The band gap of Al2O3 (R-3c) depends on the biaxial strain in the (0001) plane, and PBEsol runs in Quantum ESPRESSO 7.5 are used to find where it reaches 6.145 eV, within 0.030 eV. The workflow accepts -0.8, 0, +0.8 and +1.6 % as settings and no others.

The initial run is made at +0.8 % and gives 5.747 eV. Too low, but a single run cannot show which way to move. The second run, at 0 %, yields 5.989 eV. Drawing a straight line through the last two results puts the target near -0.52 %. The next run uses -0.8 % and gives 6.157 eV. The run at -0.8 %, with 6.157 eV, meets the target of 6.145 eV. In total the search needed three runs.